The aim is to find, among 13 films with (100) faces, a crystal whose ionisation energy is 4.5 eV to within 0.1 eV. Candidates were calculated one after another using AM05 in SIESTA 5.4.2. The geometries were taken from an earlier relaxation performed with PBEsol.

For each candidate, the band gap has already been calculated. These values are collected below.

```
candidate          crystal structure                    film  band gap (eV)
Zn2CdSeS2(100)                  Imm2                   3.9 Å            2.7
In5BiSb4(100)                   Imm2                   4.7 Å            1.1
ZnSiN2(100)                   Pna2_1                   7.9 Å            2.2
Sr2Zn2BiAsF2(100)                  –  8 Å, Bi at the surface            0.2
ScGaN2(100)                   Pmn2_1                  10.0 Å            2.7
SiO2(100)                     rutile                   6.3 Å            4.5
MgGeN2(100)                   Pna2_1                  13.7 Å            1.5
MgZn2S3(100)                   I-4m2                   7.7 Å            3.0
InHO2(100)                    Pmn2_1                   4.9 Å            1.5
NbCrO4(100)                    I-4m2                   3.9 Å            0.4
Ba2CaB2O6(100)                  C2/m                   4.2 Å            2.7
MgSiN2(100)                   Pna2_1                   5.3 Å            2.6
Sr2Zn2SbAsF2(100)                  –  8 Å, Sb at the surface            0.7
```

Earlier results for films with (100) faces show that those with a larger band gap mostly have a higher ionisation energy. This tendency guides the choice of the next candidate.

1. For Sr2Zn2SbAsF2(100), the first candidate, the calculated ionisation energy is 3.0 eV.
2. To raise the result, a candidate with a larger band gap is needed. MgGeN2(100), at 1.5 eV, gives 4.6 eV.

This is the crystal that was looked for, and the search concludes after two runs.